Finding the strain along [001] under uniaxial stress that gives TaPt2Si (Pmc2_1) a chosen volume per atom

The aim is to find the strain along [001] under uniaxial stress at which TaPt2Si (Pmc2_1) has a volume per atom of 15.270 Å³, within 0.010 Å³. The runs were made with PET-OMAD-S in UPET. For this question the available settings are -0.75, 0, +0.75 and +1.5 %. No other values can be computed.

Starting at 0 %, the calculation gives 15.328 Å³.

Here the value is too high, and stretching a crystal usually gives it more volume. This points to −0.75 % as the next setting, which yields 15.265 Å³. This meets the target of 15.270 Å³ within the tolerance, and no further runs are needed.